The aim is to find which of 14 crystals that contain magnesium has a shear modulus of 13.87 GPa, within 0.70 GPa. The shear modulus is calculated with PET-MAD-S 1.6 in UPET 0.3.1, one candidate at a time.

For each candidate, the volume per atom has been computed before. The following table lists these values.

| candidate | structure | volume per atom (Å³) |
|---|---|---|
| MgZnSe2 | P-6m2 | 23.4 |
| Mg5Cd3S8 | P-42m | 23.6 |
| Mg4Te2SeS | Pm | 28.7 |
| Mg5Al2 | C2/m | 21.1 |
| MgZnCdHgS4 | P3 | 23.4 |
| MgPd | CsCl type | 15.7 |
| Mg3CdSeS3 | Amm2 | 24.2 |
| Mg4Ga2Ag2Se7S | Pm | 25.2 |
| LaMg2Te3F | P-6m2 | 25.5 |
| Mg2Hg2TeSe3 | P3m1 | 29.7 |
| Mg2Cd2HgS5 | R3m | 24.5 |
| MgCd4Te5 | R3m | 34.9 |
| MgZr2Hf | Pmm2 | 22.5 |
| Mg3Zn4Cd2Se9 | Cm | 25.2 |

Among crystals that contain magnesium, a larger volume per atom has mostly gone together with a lower shear modulus in earlier results, and the search uses this as a guide.

1. The search starts with MgCd4Te5. Its calculated shear modulus is 9.79 GPa.
2. As the result falls short of the target, we turn to a crystal with a smaller volume per atom, namely Mg4Te2SeS (28.7 Å³), which yields 14.78 GPa.
3. A straight line through the last two results puts the target at a volume per atom of about 29.8 Å³. Of the crystals left, Mg2Hg2TeSe3 comes nearest (29.7 Å³), and it gives 13.48 GPa.

The result falls within the tolerance, so this crystal is the one sought, found after three runs.